Which of 13 crystals that contain boron has a mean nearest-neighbour distance of 2.0000 Å, within 0.0200 Å? Candidates are run in turn with PBEsol in the unnamed plane-wave code.

Candidates and their known mean atomic masses:

| candidate | structure | mean atomic mass (u) |
|---|---|---|
| TiMo2B6 | R-3m | 34 |
| LaNiBN | P4/nmm | 56 |
| WMoB8 | Pmmm | 37 |
| B4SbAsP2 | Cm | 38 |
| Al2InB3Sb3As3 | Cm | 66 |
| MnFe3Co4B4 | Amm2 | 42 |
| GaB6P7 | R3m | 25 |
| BN | wurtzite | 12 |
| Al2BN3 | P3m1 | 18 |
| NiW2B2 | Immm | 90 |
| CoB | CsCl type | 35 |
| MoB | I4_1/amd | 53 |
| AlIn4BN6 | P3m1 | 48 |

Among crystals that contain boron, a higher mean atomic mass has mostly gone with a larger mean nearest-neighbour distance in earlier results, and the search uses this to choose the next candidate.

The first candidate is MnFe3Co4B4. Its mean nearest-neighbour distance comes out as 2.0987 Å. Too high. Moving to a lower mean atomic mass, TiMo2B6 (34 u) is calculated and yields 1.9409 Å. By a linear estimate the target corresponds to a mean atomic mass of about 37 u. The nearest remaining candidate, WMoB8 (37 u), gives 1.8644 Å. The result for WMoB8 moved away from the target, against the rule of thumb. Mean atomic mass is therefore not the only factor. The search continues. Since the result is below target, B4SbAsP2 is chosen for its higher mean atomic mass of 38 u. It gives 1.9983 Å. This crystal meets the target, and no further candidates need to be checked.